Here we look for a crystal among 9 crystals of space group Pna2_1 that contain nitrogen with a minimum direct gap of 4.217 eV, within 0.100 eV, calculating the minimum direct gap with r2SCAN in the unnamed plane-wave code candidate by candidate. The mean nearest-neighbour distance of each candidate comes from earlier calculations and is collected in the following table.

```
candidate  mean nearest-neighbour distance (Å)
ZnSiN2                                   1.812
BeSiN2                                   1.742
MnSiN2                                   1.828
ScAlN2                                   1.933
ZnGeN2                                   1.898
MgSiN2                                   1.822
CdSiN2                                   1.871
CdGeN2                                   1.953
MgGeN2                                   1.910
```

As a guide, earlier results show that crystals of space group Pna2_1 that contain nitrogen with a larger mean nearest-neighbour distance mostly have a smaller minimum direct gap. A first calculation for ZnGeN2 yields a minimum direct gap of 2.296 eV. The value falls short, so the search turns to ZnSiN2, whose mean nearest-neighbour distance is smaller at 1.812 Å. Its result is 4.153 eV. With 4.153 eV, ZnSiN2 meets the target of 4.217 eV, after two runs.